The question addressed was which of 11 crystals that contain copper attains a minimum direct gap of 2.2 eV, within 0.1 eV. The minimum direct gap was calculated successively for single candidates, using HSE06 with VASP. The table below gives the formation energy of each candidate, as obtained in earlier calculations.

```
candidate     structure  formation energy (eV/atom)
ScInCu2S4        P222_1                     −0.9783
ScCuS2             R-3m                     −1.4389
Ba2Cu2O3           C2/m                     −1.7861
Cu2HgSiSe4        I-42m                     −0.4254
CuSiPS              R3m                     −0.4180
In2CuAsSe2        I-4m2                     −0.5145
CuSiAsS             R3m                     −0.3811
ZnCdCu4Sn2S8         C2                     −0.5427
YCuS2              R-3m                     −1.5560
GaCuS2            I-42d                     −0.7206
BaCu2O2        I4_1/amd                     −1.4579
```

The selection is guided by earlier results for crystals that contain copper, in which a higher formation energy mostly went with a smaller minimum direct gap.

BaCu2O2 was calculated first, yielding a minimum direct gap of 2.7 eV.

Since the last result was too high, a candidate with a higher formation energy was taken. For ScCuS2 (−1.4389 eV/atom), 3.2 eV was obtained.

For ScCuS2, the deviation from the target increased, in contradiction to the rule of thumb. Factors other than the formation energy must contribute, and further candidates were considered. A result above the target was obtained, so ScInCu2S4 was selected, having a higher formation energy of −0.9783 eV/atom. The calculation gave 2.2 eV.

The target of 2.2 eV is thus met within the tolerance, and the search is concluded after three runs.